Search among 13 crystals of space group Pnma for one with a static permittivity of 68, with a tolerance of 1. The static permittivity of each candidate is calculated in turn, with PBEsol in the unnamed plane-wave code. Earlier calculations already give the band gap of every candidate, listed below.

| candidate | band gap (eV) |
|---|---|
| La3NbO7 | 2.99 |
| Bi2S3 | 1.21 |
| SrH2 | 2.86 |
| CaH2 | 2.81 |
| PbF2 | 4.22 |
| BaF2 | 7.06 |
| YTa3O9 | 2.80 |
| LuTa3O9 | 2.77 |
| NaMgF3 | 6.86 |
| CaCl2 | 4.99 |
| CaF2 | 7.71 |
| BiBrO | 2.64 |
| ThO2 | 3.42 |

Earlier results for crystals of space group Pnma show that those with a larger band gap mostly have a lower static permittivity. This guides the choice among the candidates.

The search starts with BiBrO, whose static permittivity comes out at 25.

Below target, so the next pick is Bi2S3, whose band gap, 1.21 eV, is smaller. Result: 67.

This is the crystal we were looking for, so the search stops here.